Here we have 10 crystals that contain yttrium, and we look for one with a mean nearest-neighbour distance of 3.0839 Å, within 0.0400 Å. The mean nearest-neighbour distance is calculated for one candidate at a time with PBE in VASP 6.6.1. We already have the mean atomic mass for all candidates, as listed here:

```
candidate,structure,mean atomic mass (u)
YAl3PN3,Cm,30
YTiAl2O6,I-42m,29
YGaN2,I4_1/amd,47
YMgAuSn,F-43m,107
YAl2GaN4,I4/mmm,34
YHF,half-Heusler,36
Y2AlCo2As,P4mm,66
YH2Cl,P6/mmm,32
CsCaYTe3,Cmcm,107
Y3TaO7,Cmcm,51
```

Earlier results for crystals that contain yttrium show that those with a higher mean atomic mass mostly have a larger mean nearest-neighbour distance. We use this to guide our choice.

The first candidate is YHF, which gives 2.3472 Å. Too low. So we look for a higher mean atomic mass and choose Y2AlCo2As, at 66 u. Its result is 2.5890 Å. The value is below the target. We move to a higher mean atomic mass and pick YMgAuSn, with 107 u, which gives 3.1003 Å. This is the one we were after, with the target of 3.0839 Å met, and the search ends after three runs.